Which biaxial strain in the (100) plane gives AlGaB2N4 (Cm) the density I want

To find the biaxial strain in the (100) plane at which the density of AlGaB2N4 (Cm) comes to 4.563 g/cm³, give or take 0.010 g/cm³, I did a series of r2SCAN runs in VASP 6.6.1. Runs are possible at -3, -2, -1 and 0 % and at no other settings.

I began with 0 % and got 4.359 g/cm³. The result so far is too low. Since stretching a crystal usually lowers its density, I moved to -1 %, which gives 4.425 g/cm³.

From a linear estimate over the last two runs, the target should be near -3.1 %. The nearest setting I can use is -3 %: 4.563 g/cm³. That is within the tolerance, so the search ends here.